Among 12 crystals that contain gallium, which has an effective hole mass of 0.210 mₑ? We accept a deviation of 0.020 mₑ. The effective hole mass comes from r2SCAN calculations in VASP 6.6.1, one candidate at a time. We already know the band gaps from earlier calculations. They are:

```json
[
  {"candidate": "AlGa3In6P10", "structure": "C2", "band gap (eV)": 1.425},
  {"candidate": "Al3GaIn2Sb5As", "structure": "Cm", "band gap (eV)": 0.642},
  {"candidate": "GaCuS2", "structure": "I-42d", "band gap (eV)": 1.256},
  {"candidate": "ScGa2In3N6", "structure": "C2", "band gap (eV)": 1.362},
  {"candidate": "AlGa2In3Sb6", "structure": "Cm", "band gap (eV)": 0.299},
  {"candidate": "Li2AlGaSe4", "structure": "I-4", "band gap (eV)": 3.155},
  {"candidate": "Li3AlGa2O6", "structure": "P-31m", "band gap (eV)": 5.393},
  {"candidate": "GaInP2", "structure": "R3m", "band gap (eV)": 1.078},
  {"candidate": "GaAgSeS", "structure": "I2_12_12_1", "band gap (eV)": 1.221},
  {"candidate": "Al3Ga2Sb4As", "structure": "Imm2", "band gap (eV)": 0.855},
  {"candidate": "Li2GaInS4", "structure": "I-4", "band gap (eV)": 3.134},
  {"candidate": "Sc3Al3Ga2N8", "structure": "Cm", "band gap (eV)": 1.929}
]
```

A guide for crystals that contain gallium: when the band gap is larger, the effective hole mass is mostly larger. Earlier results show this.

1. First comes GaCuS2, with a result of 0.464 mₑ.
2. That is too high. So we take a crystal with a smaller band gap: AlGa2In3Sb6, at 0.299 eV. It gives 0.066 mₑ.
3. A straight line through the last two results puts the target at a band gap of about 0.645 eV. The closest remaining candidate is Al3GaIn2Sb5As, at 0.642 eV. It gives 0.122 mₑ.
4. Assuming a straight line through the last two results, the target lies at a band gap of about 1.181 eV. We pick GaAgSeS, whose band gap of 1.221 eV is closest, and get 0.413 mₑ.
5. With a straight line through the last two results, we expect the target near a band gap of 0.817 eV. We take Al3Ga2Sb4As (0.855 eV) and get 0.154 mₑ.
6. A linear estimate from the last two points gives a band gap of about 0.934 eV. Of those left, GaInP2 comes nearest, with 1.078 eV. It gives 0.203 mₑ.

So this crystal is the one. The search took six runs.